Which of 13 arsenic-doped crystals had a substitution energy of 8.6 eV, within 0.1 eV? We calculated one candidate after another with SevenNet-l3i5+D3(BJ) in SevenNet. Earlier calculations had given the change in volume per atom for every candidate, as listed below.

| candidate | crystal structure | defect | change in volume (%) |
|---|---|---|---|
| Li2CdSnS4 | Pmn2_1 | As-doped, cell of 32 atoms | 0.97 |
| Ga3InSe2S2 | P3m1 | As-doped, cell of 32 atoms | 0.03 |
| TiSnSe4 | P3m1 | As-doped, cell of 24 atoms | -0.46 |
| ZrHfSnSe6 | P3m1 | As-doped, cell of 36 atoms | -1.32 |
| Sn4Se5S3 | Pm | As-doped, cell of 24 atoms | -2.11 |
| Se | P3_221 | As-doped, cell of 27 atoms | -1.93 |
| Hf2Se3S | P-3m1 | As-doped, cell of 36 atoms | -0.03 |
| W2Mo2Se7S | Pm | As-doped, cell of 24 atoms | -0.19 |
| Mo2Te3Se | P3m1 | As-doped, cell of 24 atoms | -0.69 |
| Al4Se3S | P3m1 | As-doped, cell of 32 atoms | 1.24 |
| BN | wurtzite | As-doped, cell of 72 atoms | 1.95 |
| ZrSnS4 | P-3m1 | As-doped, cell of 36 atoms | 0.23 |
| BiSb3Te3Se3 | R3m | As-doped, cell of 30 atoms | -1.01 |

The choice was guided by earlier results for arsenic-doped crystals: a larger change in volume per atom mostly went with a higher substitution energy. The substitution energy of As-doped Mo2Te3Se, the first candidate, was 0.7 eV. The value fell short of the target, so we moved to a larger change in volume per atom and took As-doped BN (1.95 %), which gave 8.7 eV. This was the crystal being looked for, and the search ended there.